Among 16 crystals of space group C2/m that contain oxygen, a crystal is sought whose Young's modulus is 178.0 GPa ± 8.0 GPa. Candidates are calculated one by one with MACE-MPA-0 in MACE 0.3.16. Known formation energy of the candidates (earlier calculations):

| candidate | formation energy (eV/atom) |
|---|---|
| LiPbIO | −1.337 |
| Sr6Si2SO | −1.109 |
| Lu2ScAlO6 | −3.546 |
| ScInSi2O7 | −2.869 |
| Sb4PClO4 | −0.991 |
| Cs2CuAuO2 | −1.002 |
| ZrHfGe2O8 | −2.616 |
| Ca2LaTaO6 | −3.257 |
| In3Cu5O4 | −0.509 |
| LaTaSn2O6 | −2.464 |
| ScTaO4 | −3.364 |
| La5YTa2O14 | −3.536 |
| Mg5HgO6 | −2.324 |
| YAl3O6 | −3.212 |
| Li2CdSiO4 | −2.076 |
| Li2AlGaO4 | −2.473 |

Earlier results for crystals of space group C2/m that contain oxygen show that those with a higher formation energy mostly have a lower Young's modulus. This guides the choice of the next candidate. Starting with In3Cu5O4, the calculated Young's modulus is 17.9 GPa. Since the value lies below the target, Li2AlGaO4 is chosen for its lower formation energy of −2.473 eV/atom. It yields 226.9 GPa. A linear estimate gives about −2.013 eV/atom for the formation energy required. Among the candidates not yet calculated, Li2CdSiO4 is closest at −2.076 eV/atom. Its result is 112.9 GPa. From a straight line through the two latest results, the formation energy sought is about −2.303 eV/atom, so Mg5HgO6, whose formation energy of −2.324 eV/atom is nearest among those remaining, is calculated next. It gives 177.2 GPa. The tolerance is met, and this crystal is the one looked for. The search took four runs.